For CuAgAu3Sn3 (P3m1), the aim is a strain normal to the plane of 2.617 %, within 0.500 %. The question is what biaxial strain in the (10-10) plane gets there, and PET-OMat-S calculations in UPET answer it. Here the choice is restricted: a run can be set up at -3, -1.5, +1.5 and +3 %, but nowhere else.

At +3 %, the starting point, the result is −4.528 %. The result so far is too low, and physics points the way: a crystal that is stretched in a plane usually gets thinner across it. Moving accordingly to −1.5 % gives 2.278 %. That meets the target within the tolerance, so no further runs are needed.